Finding the biaxial strain in the (0001) plane that gives a target band gap for Ag3SbS3 (R3c)

Question: at what biaxial strain in the (0001) plane does the band gap of Ag3SbS3 (R3c) reach 0.379 eV, within 0.006 eV? I answered this with PW91 calculations in SIESTA 5.4.2. Geometries come from an earlier relaxation with PBEsol. There are no runs outside -2.4, -1.6, -0.8 and 0 %, so intermediate settings cannot be checked.

First run, at 0 %: 0.498 eV. Result of the first run is too high, and it was taken at the outermost setting. The search therefore continues on the only side left, with −1.6 %, giving 0.418 eV. The last two runs, joined by a straight line, reach the target at roughly −2.38 %. At −2.4 %, the nearest possible setting, the result is 0.383 eV. The target was 0.379 eV, and this result is within the tolerance, which ends the search.